Using VASP with PBE, we vary the pressure for LaYGa2O6 (R32) until its lattice parameter c comes to 12.9993 Å, within 0.0200 Å. The available runs cover 0, 5, 10 and 15 GPa and no other settings.

Starting from 0 GPa, the calculation returns 13.2917 Å.

The current result is too high, and pressure usually shortens the lattice parameters. The search accordingly continues with 10 GPa and obtains 13.0015 Å. With this, the target is met and the search is complete.